At which thickness of a film with (110) faces does the minimum direct gap of ThSiO4 (I4_1/amd) reach 4.634 eV, within 0.020 eV? This is determined by calculations with r2SCAN+D3(BJ)-ATM in the unnamed plane-wave code. No settings other than 5, 7.6, 10.1 and 12.6 Å were considered in the calculations.

The first run, at 10.1 Å, gives 4.743 eV. The result lies above the target. To find the direction, a second run is performed at 12.6 Å, which yields 4.795 eV. The direction of the last step proved wrong, and the setting is changed to 5 Å, on the other side. This gives 4.374 eV. With the target between the values at 5 Å and 10.1 Å, 7.6 Å is chosen next, giving 4.624 eV. The target 4.634 eV is thereby reached within the tolerance, and no further runs were made.